Searching crystals that contain indium for a given minimum direct gap

This section searches 8 crystals that contain indium for a minimum direct gap of 1.27 eV, with a tolerance of 0.04 eV. The calculations use sX-LDA in VASP and proceed candidate by candidate. A separate relaxation with r2SCAN supplied the crystal structures.

We know the mean atomic mass of all candidates beforehand. It is given in the table.

| candidate | structure | mean atomic mass (u) |
|---|---|---|
| AlGa2In2As5 | I-4m2 | 77 |
| Al3InPN3 | Pm | 34 |
| AlGa2In2Sb5 | I-4m2 | 100 |
| CuInS2 | P-4m2 | 61 |
| InCuSi2O6 | R3 | 33 |
| AlGa2In2P5 | R3m | 55 |
| CuInS2 | I-42d | 61 |
| InN | R3m | 64 |

Among crystals that contain indium, a higher mean atomic mass has in earlier results mostly gone together with a smaller minimum direct gap. The search draws on this tendency. The search starts with AlGa2In2Sb5. The result is 0.33 eV. The value lies below the target. A lower mean atomic mass is called for, and AlGa2In2As5, at 77 u, gives 0.77 eV. Through the two latest results we draw a straight line, which meets the target near a mean atomic mass of 51 u. We take AlGa2In2P5, with 55 u, and obtain 1.29 eV. With this result the target is met within the tolerance. This crystal is the answer, and the search took three runs.